Among 12 crystals of space group I4mm, we looked for one with a linear thermal expansion coefficient at 300 K of 7.6 ×10⁻⁶/K, allowing 0.9 ×10⁻⁶/K, and evaluated the candidates one by one with PBEsol in VASP 6.6.1. From earlier calculations, the candidates have the following values of Debye temperature.

```
candidate   elastic Debye temperature (K)
Ti2NbCN2                           858.38
K4Li4Se3S                          288.97
Hf2NbC2N                           600.69
TiAlCu                             485.54
K3NaMg4Sb4                         222.76
K4Li4TeS3                          298.29
CaIrSi3                            356.65
HfTaNbC3                           624.82
SnPb2Se2S                          221.91
K4Li4Te3S                          227.72
ZrIrSi3                            288.67
Sr4H4Br3Cl                         279.70
```

Since crystals of space group I4mm with a higher Debye temperature have mostly shown a smaller linear thermal expansion coefficient at 300 K in earlier results, the candidates are chosen with this in mind. Starting with SnPb2Se2S, we obtain 20.0 ×10⁻⁶/K. Too high, so a higher Debye temperature was needed next. TiAlCu, with a Debye temperature of 485.54 K, yields 11.4 ×10⁻⁶/K. A linear estimate from the last two results points to a Debye temperature of about 602.03 K. Among those left, Hf2NbC2N (600.69 K) is closest, with a result of 5.9 ×10⁻⁶/K. Taken together, the results so far and the rule guiding the search place the wanted crystal at a Debye temperature between 485.54 K and 600.69 K, but none of the remaining untried candidates falls in that range. The closest result was that of Hf2NbC2N, at 5.9 ×10⁻⁶/K, so the search ends here after three runs without a match.